**Determination of the share of As replaced by S that yields a prescribed distance to the site's neighbours in ZnSnAs2 (I-42d)**

Calculations with PET-OMAD-S in UPET are used to find the share of As replaced by S for which ZnSnAs2 (I-42d) attains a distance to the site's neighbours of 2.5366 Å, to within 0.0005 Å. The settings considered here are restricted to 0, 6.25, 12.5 and 25 %.

Starting at 25 %, the calculation gives 2.5056 Å. The first calculation used the setting at one end of the range and gave a value below the target. The search was accordingly restricted to the remaining side, where 6.25 % yielded 2.5351 Å.

The previous step fell short in the right direction. The next run is therefore made at 0 %, giving 2.5375 Å. Between the neighbouring settings 0 % and 6.25 %, the computed values pass the target of 2.5366 Å, but neither is within the tolerance. The smallest deviation is found for 0 %, at 2.5375 Å. Interpolating linearly between the two gives an estimate of about 2.3 % for the target.